The aim is to find the biaxial strain in the (0001) plane at which MgGeN2 (R-3m) has an elastic constant C13 of 41.84 GPa, within 1.00 GPa. Method: PBEsol in Quantum ESPRESSO 7.5. Calculations can be done at -1.5, 0, +1.5 and +3 % and at no other setting.

First run: −1.5 %, result 62.04 GPa.

Starting at the extreme setting left a value that is too high. Every remaining setting lies on one side. The next run uses 0 % and gives 53.92 GPa.

Still short of the target after a step in the right direction. At +3 % the result is 41.54 GPa.

This is within the tolerance of the target, so the search ends.

By interpolation, 41.84 GPa itself corresponds to about +2.93 %.